Which of the films with (001) faces meets a target work function

To find a work function of 4.14 eV, within 0.10 eV, among 15 films with (001) faces, we evaluate the candidates one at a time with PBE in SIESTA. Earlier calculations give the mean nearest-neighbour distance of each candidate, as the table below lists.

```
candidate          crystal structure                    film  mean nearest-neighbour distance (Å)
Ni2PtSi3(001)                      –  8 Å, Pt at the surface                               2.3151
Cu2Ru(001)                    I4/mmm                  11.6 Å                               2.5579
RhO2(001)                     rutile                   4.6 Å                               1.9024
Sn4Sb(001)                         –  8 Å, Sb at the surface                               3.0944
Al3Ru2(001)                        –  7 Å, Al at the surface                               2.5335
VNi2(001)                       Immm                  15.0 Å                               2.5067
TiB(001)                        Pnma                   6.8 Å                               2.0223
TiSi2(001)                      Cmcm                   8.9 Å                               2.4911
SrLaI4(001)                        –   9 Å, I at the surface                               3.2901
KBaAg2O4(001)                      –   9 Å, K at the surface                               2.2035
Mo(001)                          bcc                   7.9 Å                               2.6644
TaW2(001)                       Fmmm                  13.5 Å                               2.7390
VO2(001)                    P4_2/mnm                   4.3 Å                               1.8137
Sr3La3Se2I10(001)                  –  9 Å, Se at the surface                               3.1760
BaSi(001)                       Cmcm                  12.5 Å                               2.9167
```

The choice follows a trend from earlier results for films with (001) faces: those with a larger mean nearest-neighbour distance mostly have a smaller work function.

First in line is TaW2(001), with a calculated work function of 4.44 eV.

Since the value is too high, the search moves to Sn4Sb(001), whose mean nearest-neighbour distance is larger at 3.0944 Å. Its result is 4.13 eV.

This matches the target of 4.14 eV, and the search stops after two runs.